Using SevenNet-0 in SevenNet, we calculate the mean nearest-neighbour distance of 10 crystals of space group Pmn2_1 one at a time until one reaches 1.94 Å, within 0.03 Å.

The mean atomic mass is known for all candidates. The table collects it.

<table>
<tr><th>candidate</th><th>mean atomic mass (u)</th></tr>
<tr><td>MnHO2</td><td>22</td></tr>
<tr><td>PtIrSi2</td><td>111</td></tr>
<tr><td>FePI</td><td>71</td></tr>
<tr><td>WSnO5</td><td>55</td></tr>
<tr><td>Pd2SiGe</td><td>78</td></tr>
<tr><td>Co4SiGe</td><td>56</td></tr>
<tr><td>TaNbO5</td><td>51</td></tr>
<tr><td>LiYTi2O6</td><td>29</td></tr>
<tr><td>TiSiO4</td><td>23</td></tr>
<tr><td>CuAg2Sn</td><td>99</td></tr>
</table>

Earlier results for crystals of space group Pmn2_1 show that those with a higher mean atomic mass mostly have a larger mean nearest-neighbour distance. We use this to guide the choice.

First we calculate TaNbO5, which gives a mean nearest-neighbour distance of 1.90 Å. The value is too low. Next comes WSnO5, whose mean atomic mass of 55 u is higher, and it gives 1.91 Å. With this crystal the search is complete after two runs, since it is the one we are looking for.